**Adjustment of thickness of a film with (100) faces to reach the required electron affinity of SiO2 (rutile)**

The objective was an electron affinity of 4.09 eV (tolerance 0.01 eV) for SiO2 (rutile), adjusted through the thickness of a film with (100) faces. Runs were done in SIESTA 5.4.2 with PBEsol. The calculations could be set up at 4.2, 6.4, 8.5 and 10.6 Å and at no other settings.

The search started at 6.4 Å, which gave 4.24 eV. The result exceeded the target, and a single run did not show which way to go. A second run at 8.5 Å gave 4.14 eV. The last step went the right way but not far enough, so the next run was at 10.6 Å. It gave 4.08 eV. The search ended at 10.6 Å, where 4.08 eV met the target. It required three runs in all.

The runs described above are listed below in the order in which they were carried out.

```
thickness (Å)  electron affinity (eV)
6.4                              4.24
8.5                              4.14
10.6                             4.08
```